NiPd2RuGe2 (P-6m2): choosing the pressure to reach a given lattice parameter a

This section determines the pressure at which NiPd2RuGe2 (P-6m2) has a lattice parameter a of 4.2080 Å, to within 0.0020 Å, using PET-OMat-S calculations in UPET 0.3.1. Only a fixed set of settings could be run, namely 0, 2.5, 5 and 7.5 GPa.

My first calculation was made at 0 GPa and gave 4.2216 Å. The last result was too high, and because pressure usually shortens the lattice parameters, the following run used 5 GPa. It returned 4.1921 Å. The last two runs, joined by a straight line, point to about 2.3 GPa. I therefore calculated at 2.5 GPa and obtained 4.2067 Å. Since this value lies within the tolerance, no further runs were needed, and the search took three runs in total.